### Finding the strain along [1-100] under uniaxial stress that gives SiC (R3m) its wanted transverse strain

We ask at which strain along [1-100] under uniaxial stress the transverse strain of SiC (R3m) reaches -0.19 %, within 0.02 %, and answer this with calculations using r2SCAN in the unnamed plane-wave code. Only the settings -1.5, -0.75, +0.75 and +1.5 % enter the calculations, so the answer must come from among them.

A first run at -1.5 % returns 0.21 %.
The current result is too high, and a crystal that is stretched in one direction usually shrinks across it. The next run therefore uses -0.75 % and yields 0.10 %.
Drawing a straight line through the two latest results puts the target near +1.23 %. At +1.5 %, the closest setting on offer, the result is -0.20 %.
The value now falls within the tolerance, which ends the search after three runs.